**Screening crystals of the NiAs type for a crystal with a given density**

We search 9 crystals of the NiAs type for a density of 9.80 g/cm³, within 0.40 g/cm³, running LDA in VASP 6.6.1 for one candidate at a time.

The table below gives the known mean atomic mass of every candidate.

```
candidate  mean atomic mass (u)
TiH                          24
PtBi                        202
PdSb                        114
MgTe                         76
KCl                          37
KI                           83
KF                           29
PdBi                        158
KBr                          60
```

For crystals of the NiAs type, earlier results show that the density is mostly higher where the mean atomic mass is higher. We let this guide the search.

For PtBi, the first crystal calculated, the density is 15.12 g/cm³. That result is too high, so a crystal with a lower mean atomic mass comes next: PdSb, whose mean atomic mass is 114 u. It gives 9.60 g/cm³. This crystal meets the target, and the search ends after two runs.